We want the biaxial strain in the (100) plane at which HfRh3Ir3As4 (Amm2) has a density of 12.84 g/cm³, to within 0.01 g/cm³. To find it we run MACE-MPA-0 in MACE at several settings. The setup allows runs at -2, -1, 0, +1 and +2 % and at nothing in between.

Starting point: +2 %, which gives 12.82 g/cm³. The value so far is too low. Since stretching a crystal usually lowers its density, the next setting to try is +1 %, which gives 12.88 g/cm³. Between the neighbouring settings +1 % and +2 % the result passes through 12.84 g/cm³, but neither run lands within the tolerance. The nearest is +2 % with 12.82 g/cm³. A straight line between the two results puts the crossing at about +1.7 %. No setting is found.